Problem: at which biaxial strain in the (001) plane does the mean nearest-neighbour distance of HfTiW2Si4 (Pm) reach 2.525 Å, within 0.002 Å? Calculations with PBEsol in VASP answer this. The set of settings for which results can be obtained is limited to -1, -0.5, 0, +0.5 and +1 %.

A first calculation at 0 % returns 2.535 Å.

The value so far is too high. Since stretching a crystal usually moves its atoms apart, the next run uses −1 %. It gives 2.514 Å.

A straight line through the last two runs reaches the target at about −0.48 %. The nearest available setting is −0.5 %, which gives 2.525 Å.

The result lies within the tolerance, and the search stops here, after three runs.